Screening crystals that contain oxygen by density

To identify which of 16 crystals that contain oxygen has a density of 6.87 g/cm³ within 0.20 g/cm³, we calculate the candidates one at a time with SevenNet-l3i5 in SevenNet. We list the known mean atomic mass of all candidates below.

```
candidate             mean atomic mass (u)
MgTiGeO5 (Amm2)                         28
BaSrTiSnO6 (Pmm2)                       49
OsO2 (rutile)                           74
SiCO4 (P4/nbm)                          17
AlAgO2 (P6_3/mmc)                       42
HfSiGeSnO8 (Imm2)                       44
Zr2GeSnO8 (P2/m)                        42
Sr2HfTiO6 (Fm-3m)                       50
LiBiO3 (R32)                            53
NaBiO2 (R-3m)                           66
PbZrO3 (P4mm)                           69
NbO2F (P4/mmm)                          36
CaHfAl2O6 (I-42m)                       37
Zr2HfPb3O9 (P4/mmm)                     75
BiNO4 (I4_1/amd)                        48
SrLi2TaNbO7 (P4/mmm)                    41
```

The choice follows a trend from earlier results for crystals that contain oxygen: those with a higher mean atomic mass mostly show a higher density.

A first calculation for Zr2GeSnO8 gives 5.66 g/cm³. The value falls short of the target, and we choose LiBiO3, whose mean atomic mass is higher at 53 u. It gives 7.07 g/cm³. With this result, the search finds the crystal that matches the target of 6.87 g/cm³.